The question was at which biaxial strain in the (001) plane the density of Si13Ge3 (Cm) would be 2.905 g/cm³, with a tolerance of 0.006 g/cm³. It was answered by runs with PBE in GPAW 26.7.0. Calculations could be carried out only at -1.6, -0.8, 0, +0.8 and +1.6 %.

Starting at 0 %, the calculation returned 2.870 g/cm³. The value so far was too low. Since stretching a crystal usually lowers its density, the next run used -1.6 %, which gave 2.936 g/cm³. A straight line through the last two runs reached the target at about -0.85 %. The nearest available setting, -0.8 %, gave 2.903 g/cm³. The target of 2.905 g/cm³ was thereby met within the tolerance, and the search ended after three runs.